### Screening crystals that contain nitrogen for a chosen Young's modulus

Among 14 crystals that contain nitrogen, find one with a Young's modulus of 329 GPa (tolerance 10 GPa). Calculations: PBEsol in VASP, one candidate per run.

The formation energy of every candidate is already known from previous calculations:

| candidate | structure | formation energy (eV/atom) |
|---|---|---|
| AlIn3N4 | Pm-3m | −0.070 |
| GaN | NiAs type | −0.053 |
| Hf3InN4 | Pm-3m | −1.310 |
| Sc5InN6 | P-3m1 | −1.702 |
| Ag2AsPN4 | I-4 | 0.161 |
| AlInSbN | Pmm2 | −0.171 |
| In3P2N | P3m1 | 0.007 |
| Ti8CN3 | Cmmm | −1.299 |
| Ti2NbCN2 | I4/mmm | −1.470 |
| Sc2C3N6 | C2/m | −0.754 |
| TaMo2C2N | P-3m1 | −0.307 |
| BaSr5H3N3 | P31m | −0.662 |
| TiCrN | P3m1 | −1.007 |
| YSc4N5 | I4/m | −2.008 |

Among crystals that contain nitrogen, those with a higher formation energy have mostly had a lower Young's modulus in earlier results. That guides which candidate to try.

Ag2AsPN4 goes first and gives a Young's modulus of 162 GPa. As the value fell short of the target, BaSr5H3N3, whose formation energy is lower at −0.662 eV/atom, was calculated next and gave 61 GPa. That went against the rule of thumb: BaSr5H3N3 is further from the target, so more than the formation energy matters. As the value fell short of the target, YSc4N5, whose formation energy is lower at −2.008 eV/atom, was calculated next and gave 364 GPa. A linear estimate from the last two points gives a formation energy of about −1.853 eV/atom. Sc5InN6 (−1.702 eV/atom) is nearest and gives 349 GPa. A straight line through the last two results puts the target at a formation energy of about −1.294 eV/atom. Closest among those left is Ti8CN3 (−1.299 eV/atom), which gives 325 GPa. So this one matches 329 GPa, and the search ends here.